**Which of the crystals of space group Pm-3m has the wanted effective hole mass**

Which of 10 crystals of space group Pm-3m has an effective hole mass of 0.432 mₑ, within 0.060 mₑ? Candidates are calculated one by one with GLLB-SC in GPAW 26.7.0. Structures come from an earlier relaxation with PBEsol.

The band gap of every candidate is known from earlier calculations and listed below.

```
candidate  band gap (eV)
Mg3SbH3             3.70
K3IO                4.41
Na4Br3Cl            8.21
Ba3PbTe4            2.39
Ca3AsN              2.25
Ca3PN               2.43
K3BrO               4.39
Ca3SbN              1.64
Ca3BiN              1.56
Ba4TeS3             3.62
```

Earlier results for crystals of space group Pm-3m show that a larger band gap mostly goes with a larger effective hole mass. This guides the choice.

First up: Ca3SbN. Result: 0.252 mₑ. The last result is below the target, so the search moves to a larger band gap. Ca3AsN, with 2.25 eV, gives 0.306 mₑ. A straight line through the last two results puts the target at a band gap of about 3.67 eV. Closest among those left is Mg3SbH3 (3.70 eV), which gives 0.678 mₑ. Linear estimate from the last two results: a band gap near 2.74 eV. Of the remaining candidates, Ca3PN, at 2.43 eV, comes nearest. Result: 0.362 mₑ. Too low. A crystal with a larger band gap comes next: Ba4TeS3, at 3.62 eV. It gives 0.468 mₑ. That matches 0.432 mₑ within the tolerance, so this is the crystal.